### Searching crystals that contain hafnium for a target formation energy

There are 11 crystals that contain hafnium to choose from. We want one with a formation energy of -1.332 eV/atom, give or take 0.090 eV/atom. Each candidate is calculated in turn with PBE in VASP.

Past calculations have worked out the volume per atom for each of these crystals. The table below collects them.

| candidate | structure | volume per atom (Å³) |
|---|---|---|
| Hf3Ti5N8 | P4/mmm | 10.5 |
| CaHfAl2O6 | Imm2 | 10.2 |
| HfSn2O6 | P-3m1 | 11.2 |
| Tb2Hf2Co4Ge7 | I4/mmm | 16.1 |
| HfWMoC2 | R3m | 12.8 |
| ZrHf2C2N | P-3m1 | 12.5 |
| ZrHfNbN3 | I4mm | 11.6 |
| Hf3TiNb2N6 | C2/m | 11.1 |
| HfV3O8 | Cmmm | 10.6 |
| HfS2 | Pa-3 | 20.7 |
| Hf4Fe7Ge6 | Im-3m | 14.4 |

A rule of thumb guides the next pick. In earlier results for crystals that contain hafnium, those with a larger volume per atom mostly have a higher formation energy. The search begins with Hf3TiNb2N6. The calculation gives -1.514 eV/atom. That falls short. Next is ZrHfNbN3, whose volume per atom is larger at 11.6 Å³. The calculation yields -1.517 eV/atom. Against expectation, ZrHfNbN3 moved the value away from the target. The volume per atom is only part of the story. We keep looking. To bring the value up, we need a larger volume per atom. ZrHf2C2N has 12.5 Å³ and gives -1.291 eV/atom. This crystal is the one that was sought, and the search stops.